## Setting the band gap of SrTiO3 (cubic perovskite): a search over biaxial strain in the (111) plane

Target: a band gap of 1.654 eV for SrTiO3 (cubic perovskite), within 0.005 eV. Variable: biaxial strain in the (111) plane. Method: PBE in CP2K. The available settings are limited to -4.5, -3, -1.5 and 0 %.

The search begins at −1.5 %, with a result of 1.747 eV.
Above target, direction not yet known. A second run at 0 % yields 1.755 eV.
The value moved away from the target, so the next run is on the other side, at −3 %. It gives 1.715 eV.
The step was in the right direction but too small. At −4.5 %, further along, the result is 1.655 eV.
This meets the target of 1.654 eV within tolerance, so no further runs are needed.